The aim is to find, among 12 crystals that contain antimony, one whose minimum direct gap equals 5.15 eV within 0.10 eV. Candidates are calculated one at a time with PBE0, using VASP 6.6.1. The geometries entering these calculations had been relaxed with PBE. The candidates and their known mean atomic mass are as follows.

| candidate | structure | mean atomic mass (u) |
|---|---|---|
| InSb | zinc blende | 118.29 |
| GaSbTe3 | Cc | 114.86 |
| Al3SbAs2 | Cm | 58.76 |
| Ca3SbN | Pm-3m | 51.20 |
| LiNbAgSbO6 | R3 | 42.55 |
| Al2SbAs | P3m1 | 62.66 |
| B2SbAs | P3m1 | 54.58 |
| In2SbP | P-4m2 | 95.59 |
| Ga2SbP | P-4m2 | 73.05 |
| In2SbAs | P-4m2 | 106.58 |
| Ga2InSb3 | P3m1 | 103.26 |
| NaLiNbSbO6 | R3 | 34.06 |

Earlier results for crystals that contain antimony show that those with a higher mean atomic mass mostly have a smaller minimum direct gap. This guides the choice of candidates.

The first candidate is Al3SbAs2, with a calculated minimum direct gap of 2.07 eV. To raise the result, we select NaLiNbSbO6, with a lower mean atomic mass of 34.06 u. Its value is 5.15 eV. This crystal meets the target, and no further candidates are examined.